# Finding the biaxial strain in the (10-10) plane that gives ZnCdSn2O6 (R3) a target band gap

We look for the biaxial strain in the (10-10) plane that brings the band gap of ZnCdSn2O6 (R3) to 3.862 eV, with a tolerance of 0.007 eV. Each run uses PBE0@PBE in GPAW. You start from structures that were already relaxed with LDA. Only the settings -1.5, -0.75, 0, +0.75 and +1.5 % are available for runs.

A first calculation at 0 % gives 3.814 eV. The result falls short of the target. A second run at +0.75 % shows the direction and gives 3.775 eV. A straight line through the last two runs reaches the target at about -0.92 %. The nearest available setting is -0.75 %, which gives 3.840 eV. From a linear estimate, the target lies at about -1.26 %. You run the nearest setting, -1.5 %, which gives 3.857 eV. With this result the search is complete.